The question was at which pressure the density of ScZnTlC2 (P-4m2) would reach 7.024 g/cm³, within 0.070 g/cm³, and we answered it with PBE calculations in VASP. Only the settings 0, 5, 10, 15 and 20 GPa are admissible for the calculations.

To begin with we ran at 15 GPa, and the result was 7.693 g/cm³. At this point the value was too high. We knew that pressure raises the density, so we moved to 5 GPa, which gave 7.010 g/cm³. That landed within the tolerance, which ended the search.